Finding the biaxial strain in the (110) plane that gives Sr2TiO4 (I4/mmm) the wanted strain normal to the plane

For Sr2TiO4 (I4/mmm), the strain normal to the plane should come to -0.685 %, within 0.100 %, and the task is to find the biaxial strain in the (110) plane that does this. Calculations are made with LAK in VASP. The calculations can be set up at -2, -1, +1 and +2 %, and at no other settings.

First run: at -1 %, the value is 0.665 %. So far the result is too high. It is known that a crystal that is stretched in a plane usually gets thinner across it. That points to +1 % as the next setting, and it gives -0.616 %. This lies within the tolerance of the target, so the search ends here.